Target: a Fermi velocity of 8.22 ×10⁵ m/s for NbB2 (P6/mmm), within 0.01 ×10⁵ m/s. Setting varied: pressure. Method: rev-vdW-DF2 in CP2K 2026.2. For this question, the choice is limited to 0, 2, 4, 6 and 8 GPa, since those are the only settings at which runs are possible.

At 6 GPa, the result is 8.34 ×10⁵ m/s. Too high. One run is not enough to know which way to go, so the next run is at 4 GPa. It gives 8.28 ×10⁵ m/s.

Drawing a straight line through the last two results, the target falls at about 2.0 GPa. The nearest setting we can use is 2 GPa. It gives 8.22 ×10⁵ m/s. This is acceptably close to the target of 8.22 ×10⁵ m/s, so the search is complete.